**Finding the share of Se replaced by S at which SbSeI (Pnma) reaches a target formation energy**

Calculations with PBE+D3 in SIESTA are used to find the share of Se replaced by S at which the formation energy of SbSeI (Pnma) equals -0.5690 eV/atom to within 0.0030 eV/atom. Only the settings 0, 25, 50, 75 and 100 % were available for the runs.

A first run is made at 0 % and gives -0.5342 eV/atom.

A value that is too high at an end of the range leaves just one direction to go. So the search moves to 50 %. This run gives -0.5552 eV/atom.

Linear estimation from the last two runs gives about 83 %. Of the available settings, 75 % lies nearest, and it yields -0.5704 eV/atom.

The tolerance is satisfied at this point, which concludes the search.